Using PBEsol in GPAW, I searched for the pressure that brings the Fermi velocity of LiZrPt2 (Heusler) to 7.476 ×10⁵ m/s, within 0.007 ×10⁵ m/s. The settings are limited to 0, 2, 4 and 6 GPa, so any run has to use one of them.

I began with a run at 6 GPa and got 7.522 ×10⁵ m/s. The first run, made at the limit of the available settings, produced a value that was too high. All remaining candidates therefore lay on one side of it, and of these I took 2 GPa, which gave 7.455 ×10⁵ m/s. A linear estimate from the last two runs points to about 3.3 GPa. I used 4 GPa, the closest available setting, and it gave 7.491 ×10⁵ m/s. No setting met the tolerance. The target of 7.476 ×10⁵ m/s lies between the results for 2 GPa and 4 GPa, which are neighbouring settings, but neither result is close enough. The closer of the two is 4 GPa, at 7.491 ×10⁵ m/s. A straight line between the two results reaches the target at about 3.2 GPa.